**Finding a crystal with a wanted band gap among crystals of space group P3m1**

The question here is which of 11 crystals of space group P3m1 has a band gap of 0.368 eV, within 0.080 eV. We calculate the band gap one candidate at a time, with PBEsol in Quantum ESPRESSO. The geometries going into these calculations come from a prior relaxation with PBE.

To guide the choice, here is the known mean atomic mass of each candidate.

```
candidate  mean atomic mass (u)
Si2PbC3                   49.90
Y2Al3BN6                  29.47
ZnBeO2                    26.60
ScAlN2                    24.99
GaIn5N6                   60.66
Al3As2P                   43.63
Ga2AsP                    61.34
TaNbC2                    74.47
InB5N6                    21.08
TaSi2Ge2C                 65.73
B2SbP                     43.59
```

Previous results for crystals of space group P3m1 show band gap mostly decreasing as mean atomic mass increases, so the candidates are chosen with that in mind. For ZnBeO2, the first candidate, we get 2.084 eV. Above target. Going to a higher mean atomic mass, we calculate GaIn5N6 (60.66 u) and get 0.000 eV. Going by a straight line through the last two points, the target should sit at a mean atomic mass of about 54.65 u. The best match still available is Si2PbC3, with 49.90 u. Its result is 0.390 eV. Since the value is within the tolerance, this is the crystal the search was meant to find.